### Searching among crystals that contain magnesium for a given density

Candidates from a set of 12 crystals that contain magnesium are calculated in turn, with PBEsol in VASP 6.6.1, until one has a density within 0.20 g/cm³ of 8.16 g/cm³. The candidates and their known mean atomic masses are listed here.

| candidate | structure | mean atomic mass (u) |
|---|---|---|
| MgZn2Te3 | Imm2 | 90 |
| Mg2GaIn | F222 | 58 |
| MgNi2Te3 | P6_322 | 87 |
| KLaMgH6 | P3m1 | 23 |
| Mg12BiAs6P | R-3m | 49 |
| Mg3Cd3P4 | P-42m | 53 |
| MgZnSn2As4 | I-42m | 78 |
| MgNiBi | half-Heusler | 97 |
| MgGeSb2 | I-42d | 85 |
| Mg2ZnSnO4 | I4mm | 37 |
| BaMg2N2 | P-3m1 | 43 |
| MgZn2CdS4 | Cm | 49 |

Previous results for crystals that contain magnesium relate the two properties. Those with a higher mean atomic mass mostly have a higher density, and this directs the choice.

1. The calculation for Mg2GaIn, the first candidate, yields 4.67 g/cm³.
2. The result falls short of the target. The next candidate should have a higher mean atomic mass, and MgNiBi, at 97 u, is chosen. It yields 8.22 g/cm³.

This is the crystal sought. The search ends after two runs.